## The search for a given band gap among crystals of space group R3m

Among 11 crystals of space group R3m, one with a band gap of 0.526 eV within 0.020 eV is sought. Candidates are calculated one after the other with HSEsol using VASP 6.6.1. Structural relaxation had been carried out beforehand with PBE+D3(BJ), and the resulting structures were used without further change. Values of the mean atomic mass, available beforehand for every candidate, are collected in the table below.

```
candidate	mean atomic mass (u)
MoTeSe	100.8
Bi3SbTe6	151.4
Bi3SbSe6	122.3
Bi3SbS6	94.1
Mo2TeSe2S	84.9
SiPbSb2	119.7
ScSbTeSe2	90.5
BiSbTe2Se	133.0
Sb2Te2Se	115.5
InSbTeSe2	104.4
GaInTe2	109.9
```

Earlier results for crystals of space group R3m show that those with a higher mean atomic mass mostly have a smaller band gap. This tendency guides the choice of candidates here.

The calculation for SiPbSb2, taken first, gives 0.000 eV. Since the result falls short of the target, the next candidate is chosen with a lower mean atomic mass. This is Mo2TeSe2S, with a mean atomic mass of 84.9 u, and its calculation yields 0.762 eV. Drawing a straight line through the two most recent results, the target corresponds to a mean atomic mass of roughly 95.7 u. Among the candidates left, Bi3SbS6, with 94.1 u, lies closest, and its calculation gives 0.840 eV. The value obtained for Bi3SbS6 moved in the wrong direction, indicating that the mean atomic mass is not all that governs the result. Since the result exceeds the target, the next candidate is chosen with a higher mean atomic mass. This is Sb2Te2Se, with a mean atomic mass of 115.5 u, and its calculation yields 0.269 eV. The straight line defined by the last two results reaches the target at a mean atomic mass of approximately 105.9 u. The next calculation is therefore made for InSbTeSe2, whose mean atomic mass of 104.4 u is closest, and gives 0.538 eV. The deviation from the target lies within the tolerance. This crystal is accordingly the one sought, found after five runs.